Selection among crystals that contain bromine by electronic permittivity

Which of the 11 crystals that contain bromine has an electronic permittivity of 5.603, to within 0.100? Calculations with PBE+D3(BJ) in VASP answer this, taking one candidate at a time.

Known minimum direct gap of the candidates (earlier calculations):

| candidate | minimum direct gap (eV) |
|---|---|
| MgHgBr4 (P-4m2) | 2.0 |
| AgSbBr4 (P2/m) | 1.4 |
| Sr2I3Br (P3m1) | 4.0 |
| Al2PBrCl2 (P2/m) | 1.9 |
| BiSbBr6 (R3) | 2.4 |
| ZrAsBr (P3m1) | 1.6 |
| BiBr3 (C2/m) | 2.7 |
| Zr2BrN2Cl (Pmm2) | 1.8 |
| Mg2Br3Cl (P2/m) | 4.6 |
| HfBrN (Pmmn) | 2.1 |
| TiPbBr6 (R3) | 1.4 |

In earlier results for crystals that contain bromine, the electronic permittivity mostly falls as the minimum direct gap rises: a larger minimum direct gap goes with a lower electronic permittivity. The candidates are chosen accordingly.

1. Starting with Mg2Br3Cl, the calculated electronic permittivity is 3.276.
2. Since the value lies below the target, Sr2I3Br is chosen for its smaller minimum direct gap of 4.0 eV. It yields 3.461.
3. Too low. Next: BiBr3, with a smaller minimum direct gap (2.7 eV). Result: 4.829.
4. A straight line through the last two results puts the target at a minimum direct gap of about 2.0 eV. Of the crystals left, MgHgBr4 comes nearest, with 2.0 eV, and gives 3.812.
5. For MgHgBr4 the value departs from the target against the expected trend. Factors other than the minimum direct gap evidently contribute, and the search proceeds. Since the value lies below the target, AgSbBr4 is chosen for its smaller minimum direct gap of 1.4 eV. It yields 5.608.

This crystal is the one sought, and the search ends after five runs.